**Worked solution: a target elastic constant C11 among crystals that contain aluminium**

I want to find, among 12 crystals that contain aluminium, one with an elastic constant C11 of 151.97 GPa within 10.00 GPa. Each candidate is calculated separately with SevenNet-l3i5+D3(BJ) in SevenNet.

Earlier calculations give the mean nearest-neighbour distance of each candidate, as listed below.

```
candidate,structure,mean nearest-neighbour distance (Å)
Al4GaP5,I-4,2.3550
Al2AsP,P-4m2,2.3891
ScAlGa2S6,R3,2.3969
AlGa2InO6,P-3m1,1.9699
LaLuAl2O6,P4/mmm,1.9998
Al4In4Sb4AsP3,R3m,2.5007
Sc4AlN5,R-3m,2.1824
Al6Cd4SO12,I-43m,1.8769
Al3In2P5,R3m,2.4009
ScAl5N6,R3,1.9003
AlInCu2Te4,I-4,2.5994
Sc8AlGaN10,R-3m,2.1940
```

In earlier results for crystals that contain aluminium, the elastic constant C11 is mostly lower when the mean nearest-neighbour distance is larger. This tells me which candidate to try.

1. My first choice is AlInCu2Te4, which gives 70.76 GPa.
2. To bring the value up I need a smaller mean nearest-neighbour distance, so I calculate Al3In2P5 (2.4009 Å) and find 120.25 GPa.
3. Linear estimate: a mean nearest-neighbour distance of about 2.2737 Å. Among the remaining crystals Sc8AlGaN10 is closest, with 2.1940 Å, and I find 382.57 GPa.
4. A straight line through the last two results puts the target at a mean nearest-neighbour distance of about 2.3759 Å. Of the crystals left, Al2AsP comes nearest (2.3891 Å), and it gives 145.91 GPa.

This crystal meets the requirement, and the search ends.